Effect of biaxial strain in the (010) plane on the strain normal to the plane of Cd4P6ICl (C2)

The question is which biaxial strain in the (010) plane brings the strain normal to the plane of Cd4P6ICl (C2) to 1.5 %, within 0.1 %. It is answered with r2SCAN in VASP. The data set covers -1.6, -0.8, +0.8 and +1.6 % and no other settings.

At -0.8 %, the first run gives 0.7 %. The last value was too low. It is known that a crystal that is stretched in a plane usually gets thinner across it. The next run therefore uses -1.6 %, and the result is 1.4 %. The result is within the tolerance, so no further run is needed.